## Progress on adjusting pressure to bring the density of SiGeO4 (C2) to a target value

Using PET-OMat-S in UPET, we search for the pressure that brings the density of SiGeO4 (C2) to 3.351 g/cm³, accepting any result within 0.050 g/cm³. We can run the calculation at 0, 3, 6 and 12 GPa, but not at settings between these values.

Our first calculation was done at 0 GPa. It gives 2.828 g/cm³. Our current value was too low. Physics helps here: pressure raises the density. That fixes the side of the next setting, 6 GPa, and the run there gave 3.381 g/cm³. This lies close enough to the target value of 3.351 g/cm³, so no further runs are needed. An interpolation between the runs puts the exact value of 3.351 g/cm³ at about 5.67 GPa.